**Search over biaxial strain in the (10-10) plane for a target density in Cr2CN (P-6m2)**

At what biaxial strain in the (10-10) plane does the density of Cr2CN (P-6m2) come to 6.692 g/cm³, within 0.020 g/cm³? To answer this, we carried out PBEsol calculations with VASP 6.6.1. The setting can take only the values -1.2, 0, +1.2 and +2.4 %, and no other values were available for the calculations.

A first run at 0 % gives 6.798 g/cm³.

Our value is too high. We know that stretching a crystal usually lowers its density, so the next setting to try is +2.4 %, and it yields 6.563 g/cm³.

Fitting a straight line to the last two points gives an estimate of about +1.1 %. The next run is at the nearest available setting, +1.2 %, and gives 6.680 g/cm³.

With this, the target of 6.692 g/cm³ is met within the tolerance, and the search is finished after three runs.